Calculations with MS2, run in VASP, are used here to find which of 11 crystals that contain zinc has a minimum direct gap of 0.7 eV, within a tolerance of 0.1 eV, testing one candidate at a time. The atomic positions and cell shapes come from an earlier relaxation with PBEsol, a different method from the one used for the values themselves. Each candidate comes with a known mean atomic mass, as listed here.

\begin{tabular}{lr}
\hline
candidate & mean atomic mass (u) \\
\hline
ZnCO3 (R-3c) & 25.1 \\
Zn4CdS5 (R3m) & 53.4 \\
Mg2Zn3O5 (R3m) & 32.5 \\
ZnO (wurtzite) & 40.7 \\
Zn5TeSe2S2 (R3m) & 67.7 \\
ZnO (rock salt) & 40.7 \\
HfZn2SiO6 (R3) & 43.3 \\
InGaZnO4 (R3m) & 44.8 \\
Na2Zn2TeC (Pmm2) & 52.7 \\
ZnGa4CdO8 (F-43m) & 41.8 \\
Ba2ZnTeO6 (Fm-3m) & 56.4 \\
\hline
\end{tabular}

Previous results for crystals that contain zinc point to a pattern. Those with a higher mean atomic mass tend to have a smaller minimum direct gap, and this pattern steers the search.

The first candidate is ZnGa4CdO8, whose minimum direct gap comes out at 2.2 eV.

The result is above the target. Turning to a crystal with a higher mean atomic mass, we pick Zn4CdS5 (53.4 u) and get 2.0 eV.

The last result lies above the target, which calls for a higher mean atomic mass. The candidate Zn5TeSe2S2, at 67.7 u, yields 0.7 eV.

This is close enough to the target of 0.7 eV, so this crystal is the one the search was looking for, found after three runs.